For CdO (rock salt) I look for the share of Cd replaced by Ba that brings the density to 7.638 g/cm³ within 0.100 g/cm³. The runs are LDA calculations done in Quantum ESPRESSO 7.5. I can only run calculations at the following settings: 0, 25, 50, 75 and 100 %.

At 75 % the result is 6.546 g/cm³. That is too low, and one run does not show which way to go, so I make a second run at 25 %. It gives 7.609 g/cm³. This result lies close enough to 7.638 g/cm³, and the search ends after two runs.